## Searching films that contain cadmium for a crystal of given surface energy

I looked for a crystal among 10 films that contain cadmium whose surface energy is 0.18 J/m² to within 0.02 J/m², computing one at a time with PBE in the unnamed plane-wave code. The mean nearest-neighbour distance of every candidate is already known from previous calculations:

| candidate | crystal structure | film | mean nearest-neighbour distance (Å) |
|---|---|---|---|
| BaCdPF(100) | P4/nmm | 6.6 Å | 2.5718 |
| Mn3CdTe4(10-10) | P-3m1 | 11.0 Å | 2.8317 |
| BeCdSn2P4(100) | I-4 | 11.3 Å | 2.3317 |
| MgCd3O4(010) | Cm | 5.3 Å | 2.0466 |
| Cd3Hg2Se2S3(11-20) | R3m | 4.3 Å | 2.5131 |
| ZnCd2Se2S(100) | I-4m2 | 4.2 Å | 2.4475 |
| CdHgTeSe(11-20) | P3m1 | 9.1 Å | 2.6943 |
| Li4CdP2(11-20) | R-3m | 8.7 Å | 2.4376 |
| CdSnTe3(11-20) | R3m | 6.6 Å | 2.8087 |
| CdS(10-10) | wurtzite | 7.3 Å | 2.4818 |

The choice uses a trend from earlier results for films that contain cadmium: where the mean nearest-neighbour distance is larger, the surface energy is mostly lower.

I started with ZnCd2Se2S(100). Its surface energy comes out as 0.24 J/m². Too high. A larger mean nearest-neighbour distance should help, so Cd3Hg2Se2S3(11-20) (2.5131 Å) comes next and yields 0.18 J/m². That is the one, so no further candidates need to be checked.